At which shear strain between [11-20] and [0001] does the minimum optical phonon frequency of Li2AlGaGe2 (R3m) reach 62.44 cm⁻¹, within 0.40 cm⁻¹? We answer this with PBE calculations in GPAW. The available settings are 0, +1.8, +3.6 and +5.4 %. No other settings can be run.

First run: 0 %, giving 67.81 cm⁻¹. The first run used an end setting and gave a value that was too high. Only settings on one side remain. The next is +1.8 %, which gives 65.17 cm⁻¹. A straight line through the last two points gives about +3.7 %. The nearest available setting is +3.6 %. It yields 62.37 cm⁻¹. That is close enough to 62.44 cm⁻¹. The search stops after three runs.

Below is the full list of runs, in the order they were made.

```
strain (%)	min. optical phonon at Γ (cm⁻¹)
0	67.81
1.8	65.17
3.6	62.37
```